# A search of crystals that contain oxygen for a specified effective electron mass

Among 12 crystals that contain oxygen, one is sought whose effective electron mass equals 1.29 mₑ within 0.03 mₑ. The candidates are calculated one after the other with rev-vdW-DF2 in VASP. The structures entering these calculations were taken from an earlier relaxation with PBE.

The table below lists the band gap of each candidate, as obtained in earlier calculations.

```
candidate	structure	band gap (eV)
GeCO4	Cc	3.211
Zr3GeO8	P2/m	2.247
TiSnPb2O6	P4mm	2.062
K2CO3	C2/c	3.616
LaYAl2O6	R32	4.513
NaLaHf2O6	I-42m	3.901
NaLaZr2O6	I-42m	3.663
BaSrZr2O6	Amm2	3.226
BaZrAl2O6	R32	3.047
CaSn2PbO6	P4/mmm	1.190
Ba3Nb2ZnO9	P-3m1	2.853
K2SiO3	C2/c	2.650
```

Since earlier results for crystals that contain oxygen show that a larger band gap mostly accompanies a larger effective electron mass, this relation serves as a guide in choosing among the candidates.

1. The first candidate is GeCO4, whose effective electron mass comes out as 0.81 mₑ.
2. The value is too low. Taking NaLaHf2O6 next, whose band gap is 3.901 eV and thus larger, gives 1.51 mₑ.
3. The last two results, joined by a straight line, point to a band gap of about 3.684 eV. The nearest candidate left is NaLaZr2O6 (3.663 eV), which gives 1.29 mₑ.

The search is thus complete: this crystal meets the requirement within the tolerance.